This search covers 12 crystals of four elements. The target is a volume per atom of 24.5 Å³, with a tolerance of 0.6 Å³, and I calculate the candidates singly with PBEsol in VASP.

The candidates are listed below with their known values of mean atomic mass.

| candidate | structure | mean atomic mass (u) |
|---|---|---|
| AlNiCuAg | F-43m | 64 |
| Na3TaNb2O9 | Amm2 | 39 |
| YFeAsO | P4/nmm | 59 |
| MgZnPI | P3m1 | 62 |
| Ag2PdPbO4 | I-4m2 | 74 |
| AlGa4In2As7 | Imm2 | 76 |
| ZrGe2SnO6 | R3m | 45 |
| Al2In4SbN5 | Cm | 59 |
| HfTiNb2Si4 | Pm | 66 |
| Ga2Ag2Te3Se | Fmm2 | 102 |
| Lu2NbVO8 | C2 | 52 |
| Cd7HgTe2S6 | P3m1 | 90 |

Earlier results for crystals of four elements indicate that the volume per atom tends to be larger when the mean atomic mass is higher, so I chose candidates with this in mind.

I started with Ag2PdPbO4. Its volume per atom comes out as 13.4 Å³.

The value is below the target. I therefore chose Ga2Ag2Te3Se, with its higher mean atomic mass of 102 u, and got 24.0 Å³.

This crystal meets the target of 24.5 Å³, and I stopped the search here.